This section seeks the biaxial strain in the (001) plane that brings the density of AlAs (zinc blende) to 3.566 g/cm³ within 0.004 g/cm³, using a series of PET-OMat-S calculations in UPET 0.3.1. The set of settings at which calculations were possible is limited to 0, +0.75, +1.5 and +2.25 %.

The search begins at 0 %, where the value obtained is 3.592 g/cm³. The value obtained so far is too high. Since stretching a crystal usually lowers its density, the next run uses +0.75 %, which gives 3.565 g/cm³. This lies within the tolerance around the target of 3.566 g/cm³, and the search ends after two runs.